Ge2TeSe (single layer): dependence of the minimum direct gap on biaxial strain in its plane

Calculations with GLLB-SC in GPAW were used to find the biaxial strain in its plane that brings the minimum direct gap of Ge2TeSe (single layer) to 1.8 eV within 0.1 eV. The calculations used crystal structures that had been relaxed with r2SCAN+rVV10. Calculations are available only at 0, +1.5, +3 and +6 %.

The initial calculation at 0 % yields 1.2 eV. An end setting was used first and its value is too low. Only one side is left to search, and +1.5 % comes next, with 1.3 eV. The value approached the target but did not reach it. The next run, at +3 %, yields 1.5 eV. The last two results, connected by a straight line, meet the target at about +5.3 %. At +6 %, the closest available setting, the result is 1.8 eV. The deviation from the target of 1.8 eV is within the tolerance, and the search ends after four runs.